Here we ask which of 9 crystals that contain tin comes within 0.02 mₑ of an effective electron mass of 0.45 mₑ. Calculations with WC in SIESTA are run for one candidate after another.

The table below gives the band gap for each candidate, taken from earlier calculations.

| candidate | structure | band gap (eV) |
|---|---|---|
| KLaSn2O6 | P4/mmm | 0.9 |
| Na2SnCl6 | Fm-3m | 1.8 |
| BaZr2SnO6 | Amm2 | 3.1 |
| TiSnPb2O6 | R3m | 2.5 |
| MgSn3O4 | P2_1/m | 0.6 |
| K2SnCl6 | Fm-3m | 1.9 |
| WSnO5 | Pmn2_1 | 0.8 |
| SnC | zinc blende | 0.9 |
| SiGeSn2O8 | P-1 | 1.0 |

When choosing among crystals that contain tin, it helps that a larger band gap has mostly gone with a larger effective electron mass in earlier results for such crystals. We let this guide the search.

First up is SnC. Its effective electron mass is 0.08 mₑ.

The value lies below the target, so we turn to BaZr2SnO6, whose band gap of 3.1 eV is larger. It comes out at 0.66 mₑ.

Joining the last two results with a straight line points to a band gap of about 2.3 eV. Among the remaining crystals, TiSnPb2O6 is closest with 2.5 eV. It yields 0.35 mₑ.

Here the search stops. If we follow the rule that guided it and take the results so far into account, the wanted crystal should have a band gap no lower than 2.5 eV and no higher than 3.1 eV. No untried candidate lies in that interval. Our closest result was for TiSnPb2O6, which gave 0.35 mₑ.